In this example we had 14 crystals of four elements and wanted to find one with a maximum zone-centre phonon frequency without LO shift of 375.96 cm⁻¹, within 20.00 cm⁻¹. We calculated the maximum zone-centre phonon frequency without LO shift with PBEsol in GPAW, one candidate at a time. The mean nearest-neighbour distance of each candidate was already known from earlier calculations. We listed these values in the table below.

| candidate | mean nearest-neighbour distance (Å) |
|---|---|
| TiCdAsP (R3m) | 2.3894 |
| Hf2GeSnO8 (Immm) | 1.9755 |
| KTiCuN2 (P-4m2) | 2.1658 |
| NbWSi2Ge2 (Cmmm) | 2.6679 |
| TiAlCuIr (F-43m) | 2.6171 |
| ZnAlSbTe (R3m) | 2.6231 |
| Cs2GaInSe4 (I-42m) | 2.7331 |
| Cs2Ca2BrCl5 (Cmmm) | 2.9075 |
| In3AuSb2Te2 (P-4m2) | 2.7689 |
| Cd2Hg2Te3Se (P3m1) | 2.7501 |
| In4Sb2AsP (P3m1) | 2.6647 |
| TaNbAsP (Imm2) | 2.5381 |
| LuCuBrN (P3m1) | 2.1273 |
| B4SbAsP2 (Pmm2) | 2.0238 |

We used a trend seen in earlier results for crystals of four elements: those with a larger mean nearest-neighbour distance mostly had a lower maximum zone-centre phonon frequency without LO shift. This guided which candidate we picked.

The first candidate was Hf2GeSnO8, and its maximum zone-centre phonon frequency without LO shift came out as 787.15 cm⁻¹. This was too high, so next we chose a crystal with a larger mean nearest-neighbour distance: TiAlCuIr, whose mean nearest-neighbour distance is 2.6171 Å. It gave 306.12 cm⁻¹. A straight line through the last two results gave about 2.5239 Å for the mean nearest-neighbour distance we needed. The closest candidate still available was TaNbAsP, at 2.5381 Å, and it gave 382.79 cm⁻¹. This crystal met the target of 375.96 cm⁻¹ within the tolerance, so we stopped.